**Searching crystals that contain cadmium for a target longitudinal speed of sound**

The question here is which of 11 crystals that contain cadmium has a longitudinal speed of sound of 4.7 km/s, within 0.1 km/s, with the longitudinal speed of sound calculated for one candidate at a time at the r2SCAN level in the unnamed plane-wave code. Earlier calculations provide the mean nearest-neighbour distance for every candidate, as summarised below.

| candidate | mean nearest-neighbour distance (Å) |
|---|---|
| CdS (rock salt) | 2.7267 |
| ZnCdSb4 (F222) | 2.7785 |
| MgCdSe2 (P-3m1) | 2.7898 |
| Cd2HgSe2S (P3m1) | 2.6062 |
| Cd2SeO (P-4m2) | 2.3830 |
| GaInCdTe4 (I-4) | 2.6971 |
| Al2GaCd3Bi3Te3 (Cm) | 2.7341 |
| ZnCd3O4 (P-43m) | 2.0609 |
| BeCd2Se2S (I-4m2) | 2.4174 |
| CdO (rock salt) | 2.3530 |
| ZnCdO2 (Cmmm) | 2.0176 |

Earlier results for crystals that contain cadmium point to a common trend: where the mean nearest-neighbour distance is larger, the longitudinal speed of sound is mostly lower. This relation guided the choice of candidates. Beginning with Cd2HgSe2S, one obtains a longitudinal speed of sound of 3.5 km/s. Because the last value is too low, ZnCd3O4 is chosen next for its smaller mean nearest-neighbour distance of 2.0609 Å, yielding 4.7 km/s. This crystal is therefore the one that was sought, and the search ended there.